One candidate at a time, the volume per atom of 12 crystals of space group R-3m is calculated with PBE in the unnamed plane-wave code until one comes to 11.89 Å³, within 0.80 Å³. The table below lists the mean atomic mass already known for each candidate.

```
candidate,mean atomic mass (u)
KZn2,56.6
NaSb2,88.8
VSi,39.5
Al3BN2,20.0
Zn3Se2,70.8
CaF,29.5
YAl2N3,30.8
Si3Bi2Te2,108.2
Ga2B3,34.4
Ga3N2,47.4
HfSbH5,43.6
Zr2Cl,72.6
```

Among crystals of space group R-3m, a higher mean atomic mass mostly goes with a larger volume per atom, according to earlier results. The search uses this. Run 1 is CaF. Its volume per atom is 21.37 Å³. Since the value is above the target, a candidate with a lower mean atomic mass follows: Al3BN2, at 20.0 u. Result: 12.59 Å³. This is the crystal sought, and the search ends.